For Ti (bcc), the density of states near the Fermi level depends on pressure. The aim is a value of 2.133 states/eV per atom, within 0.009 states/eV per atom. The calculations are done with PBE in VASP. The settings at which a calculation may be performed are restricted to 0, 1.5, 3 and 6 GPa.

The search begins at 0 GPa. There the value is 2.305 states/eV per atom. The first run used a setting at one end of the range. Its result was too high. Only settings on one side remain. The next run uses 1.5 GPa. It gives 2.257 states/eV per atom. A linear estimate from the last two runs points to about 5.4 GPa. The run at 6 GPa is the nearest possible. Its value is 2.129 states/eV per atom. The target is 2.133 states/eV per atom, and this is within the tolerance. We stop here.